Searching crystals that contain tellurium for a given longitudinal speed of sound

Which of 12 crystals that contain tellurium has a longitudinal speed of sound of 3.24 km/s, within 0.06 km/s? The longitudinal speed of sound was calculated for one candidate at a time with PBEsol in VASP 6.6.1. For each candidate, the volume per atom has already been calculated. These values are collected below.

```json
[
  {"candidate": "MgPbTeSe", "structure": "R3m", "volume per atom (Å³)": 26.92},
  {"candidate": "CuBTe2", "structure": "I-42d", "volume per atom (Å³)": 21.17},
  {"candidate": "Ge2SnTe3", "structure": "P3m1", "volume per atom (Å³)": 27.85},
  {"candidate": "In4TeS3", "structure": "Pm", "volume per atom (Å³)": 25.24},
  {"candidate": "Cd5Te4Se", "structure": "I-4", "volume per atom (Å³)": 32.93},
  {"candidate": "Hg3PbTe4", "structure": "P-43m", "volume per atom (Å³)": 37.56},
  {"candidate": "MgCd3Te2S2", "structure": "R3m", "volume per atom (Å³)": 28.88},
  {"candidate": "CdPb3Te2Se2", "structure": "R3m", "volume per atom (Å³)": 29.16},
  {"candidate": "Mg6TeS5", "structure": "P3m1", "volume per atom (Å³)": 24.10},
  {"candidate": "Cd2TeS", "structure": "R3m", "volume per atom (Å³)": 29.27},
  {"candidate": "Zn4Te3S", "structure": "Pmm2", "volume per atom (Å³)": 25.55},
  {"candidate": "ZnTe", "structure": "wurtzite", "volume per atom (Å³)": 27.95}
]
```

In earlier results for crystals that contain tellurium, crystals with a larger volume per atom have mostly shown a lower longitudinal speed of sound. This observation is used to choose among the candidates.

A first calculation on ZnTe yields 3.78 km/s. The next candidate is Cd2TeS, selected for its larger volume per atom of 29.27 Å³, since the previous value was too high. Its result is 3.55 km/s. Linear estimate from the last two points: target at a volume per atom of about 31.05 Å³. Closest remaining candidate: Cd5Te4Se, at 32.93 Å³. Result: 3.28 km/s. Since the value is within the tolerance, this crystal is identified as the one sought, and no further candidates need to be examined.